Out of 12 crystals that contain indium, which has a formation energy of -0.28 eV/atom, within 0.06 eV/atom? I computed candidates one after another with PET-OMat-S+D3(BJ) in UPET.

For all candidates the mean atomic mass is known already:

```json
[
  {"candidate": "Ga5InSe6 (Cm)", "mean atomic mass (u)": 78.11},
  {"candidate": "In2SbP (Pmn2_1)", "mean atomic mass (u)": 95.59},
  {"candidate": "GaIn5As5P (P3m1)", "mean atomic mass (u)": 87.45},
  {"candidate": "InB6N7 (Fmm2)", "mean atomic mass (u)": 19.84},
  {"candidate": "Ga5InTe6 (Cm)", "mean atomic mass (u)": 102.42},
  {"candidate": "Sc3InN4 (P2_1/m)", "mean atomic mass (u)": 38.21},
  {"candidate": "Cs2InAgBr3Cl3 (Fmm2)", "mean atomic mass (u)": 83.46},
  {"candidate": "Sc4InN5 (I4/m)", "mean atomic mass (u)": 36.47},
  {"candidate": "GaInP2 (Pmn2_1)", "mean atomic mass (u)": 61.62},
  {"candidate": "AlGa2In3N6 (P3m1)", "mean atomic mass (u)": 49.58},
  {"candidate": "Sc3GaIn2N6 (C2)", "mean atomic mass (u)": 43.19},
  {"candidate": "In2SbAs (P3m1)", "mean atomic mass (u)": 106.58}
]
```

The choice uses a trend from earlier results for crystals that contain indium: where the mean atomic mass is higher, the formation energy is mostly higher too.

First candidate AlGa2In3N6, result -0.40 eV/atom. Fell short. Next, GaInP2, whose mean atomic mass is higher at 61.62 u, gives -0.28 eV/atom. So the answer is GaInP2, with -0.28 eV/atom for a target of -0.28 eV/atom, found in two runs.